Debye temperature across crystals that contain tungsten and the search for a target value

We want to find, among 12 crystals that contain tungsten, one with a Debye temperature of 441.8 K, give or take 10.0 K. I calculate the Debye temperature with r2SCAN in the unnamed code for one candidate after the other.

We already have the mean nearest-neighbour distance of each candidate from earlier calculations. I have listed them here:

```
candidate         mean nearest-neighbour distance (Å)
WSn2 (P6_422)                                    2.90
WMoSi4 (Cmmm)                                    2.59
NbW2C3 (P-6m2)                                   2.20
Au4W (I4/m)                                      2.83
VW2N3 (P-6m2)                                    2.14
HfAl2W3C2 (P3m1)                                 2.30
Nb2WCN2 (P-6m2)                                  2.19
Ta3WC2 (P3m1)                                    2.17
CuIrWMo (Pmm2)                                   2.69
WO3 (ReO3 type)                                  1.90
W5Mo4 (P-3m1)                                    2.73
W2SiGe3 (Amm2)                                   2.64
```

In earlier results for crystals that contain tungsten, the ones with a larger mean nearest-neighbour distance were mostly the ones whose Debye temperature was lower, and that guided the order of the search.

1. The first candidate was WO3, with a Debye temperature of 613.6 K.
2. That is too high, so the next candidate has a larger mean nearest-neighbour distance: HfAl2W3C2, with 2.30 Å. It gave 442.0 K.

That matches the target of 441.8 K within the tolerance, so this is the crystal I was looking for. It took two runs to find it.